For Ca2Zn3O5 (Immm), the task is to locate the pressure that gives a volume per atom of 10.932 Å³, with a tolerance of 0.070 Å³. The runs are done with MACE-MPA-0 in MACE 0.3.16. Runs exist for 0, 4, 8 and 16 GPa and for no other settings, so the question has to be answered on this grid.

Our first run is at 0 GPa. It gives 12.281 Å³. Our current result is too high. We know from physics that pressure lowers the volume per atom. This points to 4 GPa as the next setting, and the calculation gives 11.865 Å³. A linear estimate based on the last two runs places the target at roughly 13.0 GPa. At 16 GPa, the closest setting we can use, the result is 10.950 Å³. This is within the tolerance of the target, so the search ends here.